Candidate by candidate, PBEsol+D3 calculations in GPAW test 11 crystals that contain phosphorus for a band gap within 0.100 eV of 3.071 eV. All calculations start from crystal structures that PBE has already relaxed. The search can draw on the mean atomic mass, known for all candidates and listed below.

```
candidate     structure  mean atomic mass (u)
Na2PH2Cl             Pm                    19
In2AsP              R3m                    84
Al2Ga2P3N            Cm                    38
Ga3PO7              R3m                    32
BaNa2MgPNO8          P3                    27
Al2Ga2P3N            C2                    38
Al4In2Sb4AsP       P3m1                    78
Ga2PN              P3m1                    46
Al2In2SbAs2P       Pmm2                    73
In2B2As3P          Fmm2                    63
GaAlP2            P-4m2                    40
```

In earlier results for crystals that contain phosphorus, candidates whose mean atomic mass is higher mostly have a band gap that is smaller. This guides which one the search tries.

1. The search starts with BaNa2MgPNO8. Its band gap is 4.292 eV.
2. To bring the value down, we try Ga2PN, with a mean atomic mass of 46 u, which is higher. It returns 0.000 eV.
3. Drawing a straight line through the latest two points, we expect the target at a mean atomic mass of about 32 u. Ga3PO7, with 32 u, is the nearest choice and returns 3.007 eV.

This is the crystal the search is after, found after three runs.